### Strain along [001] under uniaxial stress needed to reach a target volume per atom for SrZrO3 (I4/mcm)

Sought here is the strain along [001] under uniaxial stress that gives SrZrO3 (I4/mcm) a volume per atom of 14.720 Å³ within 0.010 Å³. The values come from BLYP in SIESTA 5.4.2. At settings other than -1.6, -0.8, 0, +0.8 and +1.6 %, no runs can be done.

A first calculation at 0 % returns 14.634 Å³. So far the result is too low. Because stretching a crystal usually gives it more volume, the search turns to +1.6 %. The run there gives 14.739 Å³.

Between 0 % and +1.6 % the target is crossed. A run at +0.8 %, in between, gives 14.687 Å³. Outcome: no setting qualifies. The target, 14.720 Å³, sits between the results for the adjacent settings +0.8 % and +1.6 %, and both miss the tolerance. Best is +1.6 %, at 14.739 Å³. A linear estimate places the target near +1.31 %.